Using r2SCAN+D3(BJ) in VASP 6.6.1, we searched for the biaxial strain in the (0001) plane at which the phonon-limited hole mobility at 300 K of ZrSeS (P3m1) equalled 70 cm²/(V s) within 2 cm²/(V s). Mobilities combine HSE06 bands (VASP) with GGA electron–phonon couplings (Quantum ESPRESSO). Calculations were limited to the settings 0, +1, +2 and +3 %.

A first run was made at +1 %. It gave 37 cm²/(V s). As the first value was too low and its trend unknown, a second run was made at +2 %, which gave 34 cm²/(V s). That step moved away from the target, so we turned to 0 %, on the other side, and obtained 70 cm²/(V s). With the result inside the tolerance around the target of 70 cm²/(V s), the search finished after three runs.